The volume per atom of Al3InN4 (Pm) depends on the biaxial strain in the (001) plane. Which biaxial strain in the (001) plane gives 12.077 Å³, within 0.020 Å³? PBEsol calculations in VASP 6.6.1 are used to find out. Runs are available only at 0, +1, +2 and +3 %.

First run: 0 %, giving 11.611 Å³.
The value is too low, and stretching a crystal usually gives it more volume. So +1 % comes next. It gives 11.762 Å³.
The last two runs, joined by a straight line, point to about +3.1 %. The closest available setting is +3 %, which gives 12.072 Å³.
That is close enough to 12.077 Å³. Search done after three runs.

The table below gives every run described above, in order.

| strain (%) | volume per atom (Å³) |
|---|---|
| 0 | 11.611 |
| 1 | 11.762 |
| 3 | 12.072 |